**Selecting from crystals that contain barium by effective hole mass**

Calculations with PBE in VASP are used to find which of 9 crystals that contain barium has an effective hole mass of 2.607 mₑ to within 0.100 mₑ, treating one candidate at a time.

Earlier calculations provide the band gap for every candidate. These values are given in the following table.

<table>
<tr><th>candidate</th><th>structure</th><th>band gap (eV)</th></tr>
<tr><td>Ba2Hf2S3O3</td><td>Fmmm</td><td>0.86</td></tr>
<tr><td>BaSrPb2S4O16</td><td>Pm</td><td>4.31</td></tr>
<tr><td>Ba2Hf2SO5</td><td>I4/mmm</td><td>2.16</td></tr>
<tr><td>BaZrSi3O9</td><td>P-6c2</td><td>4.75</td></tr>
<tr><td>Ba2NaLiPd2H6</td><td>P-3m1</td><td>1.28</td></tr>
<tr><td>Ba2NF</td><td>P-3m1</td><td>1.58</td></tr>
<tr><td>BaHgPbSe3</td><td>P-6</td><td>0.92</td></tr>
<tr><td>Ba2MgBr6</td><td>P-3m1</td><td>2.66</td></tr>
<tr><td>Ba2MgB6O12</td><td>R-3</td><td>5.20</td></tr>
</table>

Earlier results for crystals that contain barium show that those with a larger band gap mostly have a larger effective hole mass. This guides the choice of candidates.

The first candidate is Ba2Hf2SO5, with a calculated effective hole mass of 0.506 mₑ. Since the value falls short of the target, the next candidate should have a larger band gap. The calculation for Ba2MgB6O12, whose band gap is 5.20 eV, gives 3.106 mₑ. On a linear estimate from the last two results, the target corresponds to a band gap of about 4.62 eV. The nearest remaining candidate is BaZrSi3O9, with 4.75 eV. It gives 2.574 mₑ. This lies within the tolerance, and the crystal is accordingly the one being looked for.